Calculations with PBEsol, carried out in VASP, were used to determine the strain along [010] under uniaxial stress at which the density of CoRu3 (Imm2) equals 11.784 g/cm³ within 0.020 g/cm³. Calculations are available only at the following settings: -3, -1.5, 0, +1.5 and +3 %.

The run at 0 %, the first of the series, gives 11.953 g/cm³.

As stretching a crystal usually lowers its density, and the value obtained so far was too high, the search continued with +3 %. The result was 11.783 g/cm³.

This value lies within the tolerance of the target, and the search stops after two runs.

For reference, interpolation between the runs gives about +2.98 % for exactly 11.784 g/cm³.